Using PBEsol+D3(BJ) in VASP, we calculate the effective electron mass of 8 crystals that contain oxygen one at a time until we find one at 0.364 mₑ, within 0.007 mₑ. We did not relax the structures with the same method. They had been relaxed with r2SCAN before these calculations. Below are the values of band gap for all candidates, as obtained in earlier calculations.

| candidate | band gap (eV) |
|---|---|
| CaMg2ZnCd2O6 (Cm) | 1.23 |
| BaCaSn2O6 (P4/mmm) | 1.24 |
| Al3InO6 (R-3) | 3.77 |
| CsRbBr2O6 (R3m) | 3.98 |
| Sr2SiGeO6 (Fm-3m) | 1.32 |
| CaMgCdO3 (C2/m) | 1.66 |
| BaSn2PbO6 (P4/mmm) | 1.10 |
| MgZnCdO3 (Cm) | 0.94 |

Within crystals that contain oxygen, earlier results link a larger band gap to a larger effective electron mass in most cases. This relation shapes the choice of candidates. We started with Sr2SiGeO6, which gives 0.242 mₑ. This falls short of the target. A candidate with a larger band gap is needed, and Al3InO6, with a band gap of 3.77 eV, gives 0.368 mₑ. This crystal meets the target within the tolerance, so no further candidates were needed after two runs.